The question addressed here is what pressure gives Sb (Pm-3m) a volume per atom of 28.751 Å³, to within 0.100 Å³. Each step is a calculation with PET-OMat-S, carried out in UPET. The available settings are limited to 0, 2, 4, 6 and 8 GPa.

The first run, at 0 GPa, gives 29.614 Å³. The value so far is too high. Since pressure lowers the volume per atom, the next run used 4 GPa, which gave 28.265 Å³. On a straight-line estimate the target falls at about 2.6 GPa, so the next run is at the nearest setting, 2 GPa. It gives 28.765 Å³. This meets the target within the tolerance, and the search finished after three runs.